**Searching crystals that contain selenium for a target density**

The task is to find which of 13 crystals that contain selenium has a density of 3.59 g/cm³, to within 0.10 g/cm³. We work through the candidates one by one. The calculations use PET-OMat-S+D3(BJ) in UPET. The following table lists the mean atomic mass of the candidates, which is already known.

```
candidate    structure  mean atomic mass (u)
Mg3ZnSe2S2        Fmm2                  45.0
CaYScTe2Se2       P2/m                  83.9
Na2Si2Se5         Cmcm                  55.2
Zn3CdSeS3          R3m                  60.5
Ca5Se4O         I4/mmm                  53.2
WMo3Se2S6           Pm                  68.5
Al4FeHgSe8       F-43m                  71.2
GaIn2Se2S           Cm                  81.6
Al2Se3           P-3m1                  58.2
Mg4Zn4TeSe7         Pm                  64.9
GaInSe2             Cm                  85.6
Zn3TeSeS          P3m1                  72.5
WSe2          P6_3/mmc                 113.9
```

I used a trend from earlier results for crystals that contain selenium. In these, a higher mean atomic mass mostly comes with a higher density.

First we calculate Mg3ZnSe2S2. It gives 3.22 g/cm³. This is too low. So we pick a crystal with a higher mean atomic mass: Na2Si2Se5, with 55.2 u. It gives 3.56 g/cm³. This result is within the tolerance, so the search is over. This is the crystal we wanted.